## Searching crystals of space group C2 for a target minimum direct gap

Which of 11 crystals of space group C2 has a minimum direct gap of 2.1 eV, within 0.1 eV? We calculate the minimum direct gap for one candidate at a time, with PBEsol in VASP. We already know the mean nearest-neighbour distance of every candidate from earlier calculations. Here they are.

| candidate | mean nearest-neighbour distance (Å) |
|---|---|
| ZrWBi2O8 | 2.00 |
| MgZn4CdTe6 | 2.66 |
| Sc3Al2InN6 | 2.12 |
| TaNbAl2O8 | 1.85 |
| Sc4N3F3 | 2.07 |
| In5As2P3 | 2.56 |
| Zn2BeHgTe4 | 2.59 |
| LaScSi2O7 | 1.74 |
| Na2BiSbO4 | 2.13 |
| NaCuH2S2 | 1.73 |
| CdSi2PbO7 | 1.74 |

Earlier results for crystals of space group C2 show that those with a larger mean nearest-neighbour distance mostly have a smaller minimum direct gap. We use this to guide the choice.

The first candidate is TaNbAl2O8. Its minimum direct gap comes out as 2.9 eV. Too high. Sc4N3F3 has a larger mean nearest-neighbour distance, 2.07 Å. Its result is 2.1 eV. So this crystal is the one we want. The search ends.